Screening crystals that contain indium by band gap

Among 14 crystals that contain indium, we look for one with a band gap of 1.232 eV, within 0.100 eV. The band gap is calculated for one candidate at a time with AM05 in SIESTA.

Here is the formation energy for each candidate, as found in earlier calculations.

<table>
<tr><th>candidate</th><th>structure</th><th>formation energy (eV/atom)</th></tr>
<tr><td>AlGaIn2Te4</td><td>I222</td><td>-0.1519</td></tr>
<tr><td>ScAlIn2O6</td><td>P-6m2</td><td>-2.4640</td></tr>
<tr><td>YScInN3</td><td>P3m1</td><td>-1.3579</td></tr>
<tr><td>InNi9Sn2</td><td>P-6m2</td><td>0.3910</td></tr>
<tr><td>InAlSb2</td><td>Cm</td><td>0.0402</td></tr>
<tr><td>MgIn2Te4</td><td>I-4</td><td>-0.4511</td></tr>
<tr><td>Al2GaInP4</td><td>R3m</td><td>-0.3955</td></tr>
<tr><td>AlGa2InO6</td><td>R3</td><td>-2.0410</td></tr>
<tr><td>YHf2InO7</td><td>C2</td><td>-3.0410</td></tr>
<tr><td>AlGaIn2As4</td><td>P-42m</td><td>-0.2982</td></tr>
<tr><td>CaIn2Sn</td><td>P4/mmm</td><td>-0.4019</td></tr>
<tr><td>Al2GaInSb4</td><td>P-4m2</td><td>-0.1046</td></tr>
<tr><td>InAg9Sn2</td><td>P-6m2</td><td>0.0700</td></tr>
<tr><td>GaIn10Pb</td><td>C2</td><td>0.0197</td></tr>
</table>

Among crystals that contain indium, a higher formation energy has mostly gone together with a smaller band gap in earlier results, and the search makes use of this.

The calculation for InNi9Sn2, the first candidate, gives 0.000 eV. To bring the value up toward the target, we take MgIn2Te4, with a lower formation energy of -0.4511 eV/atom. Its result is 1.164 eV. The value now falls within the accepted range around the target, so this is the crystal the search was after.